The question is at which strain along [100] under uniaxial stress the volume per atom of TiVO4 (I4_1md) reaches 10.097 Å³, within 0.010 Å³. I answer it with PBEsol calculations in VASP. My runs are limited to -1, 0, +1 and +2 %.

At 0 % the result is 10.039 Å³. The value so far is too low. Since stretching a crystal usually gives it more volume, I moved to +1 %, which gave 10.103 Å³. This is close enough to the target of 10.097 Å³, and the search ends after two runs.